Finding the pressure that gives AlAs (zinc blende) a target maximum zone-centre phonon frequency without LO shift

The question addressed here is what pressure gives AlAs (zinc blende) a maximum zone-centre phonon frequency without LO shift of 368.44 cm⁻¹, to within 1.00 cm⁻¹. Each step is a calculation with PBE, carried out in Quantum ESPRESSO 7.5. The available settings are limited to 0, 1, 2 and 4 GPa.

Starting at 0 GPa, the value obtained is 346.44 cm⁻¹. An undershoot at the very first run, which used the outermost setting, leaves a single direction open. Moving one step in that direction, to 2 GPa, gives 357.80 cm⁻¹. On a straight-line estimate the target falls at about 3.9 GPa, so the next run is at the nearest setting, 4 GPa. It gives 368.23 cm⁻¹. The result falls within the tolerance, which completes the search.